Screening crystals of space group R3m that contain carbon by Fermi velocity

A Fermi velocity of 7.50 ×10⁵ m/s, within 0.20 ×10⁵ m/s, is sought among 10 crystals of space group R3m that contain carbon. The Fermi velocity of each candidate is obtained separately from an r2SCAN calculation in VASP. The geometries are taken from an earlier relaxation carried out with PBEsol. For each candidate, the table gives the mean atomic mass, which is known in advance.

```
candidate,mean atomic mass (u)
TiNbAsC,57
ZrHfCN,74
NbSiC2,36
HfGeSnC,95
GeSnCS,59
TaVCN,64
ZrVSiC,46
HfTiCN,63
HfWSnC,123
TaVSiC,68
```

For crystals of space group R3m that contain carbon, earlier calculations indicate that where the mean atomic mass is higher, the Fermi velocity is mostly higher as well. This trend steers the search.

The crystal ZrVSiC comes first, and its Fermi velocity turns out to be 3.77 ×10⁵ m/s. Since the result lies below the target, the next candidate should have a higher mean atomic mass. The crystal HfGeSnC, with 95 u, gives 7.57 ×10⁵ m/s. This result lies within the tolerance, and the crystal is the one sought.